Using GFN1-xTB in tblite 0.8.0, we searched for the biaxial strain in the (001) plane at which the volume per atom of Si2GeC (Cm) came to 18.811 Å³, within 0.010 Å³. Calculations could be done only for the settings -1.5, -1, -0.5 and 0 %, and no values between or beyond these were available.

A first run was made at -1 %. It gave 18.723 Å³.
At this point the value was too low. From physics, stretching a crystal usually gives it more volume. Following this, -0.5 % was run next and gave 18.809 Å³.
This was within the tolerance of the target, so the search ended.